Calculations with LDA in PySCF 2.15.1 were used to find the strain along a shortest lattice vector under uniaxial stress at which Sb2S3 (single layer) attains a minimum direct gap of 1.326 eV, within 0.010 eV. Before the present calculations, all structures had been relaxed using r2SCAN. No settings other than -1.6, -0.8, 0, +0.8 and +1.6 % can be used in the calculations.

The first run, at +1.6 %, gave 1.204 eV. Since the first run, at the outermost setting, gave too low a value, only one direction was left open. Accordingly, +0.8 % was examined next, and 1.268 eV was obtained. By a linear estimate, the target is reached at about +0.07 %. The run at the nearest setting, 0 %, yielded 1.330 eV. As this falls within the tolerance, no further settings were examined.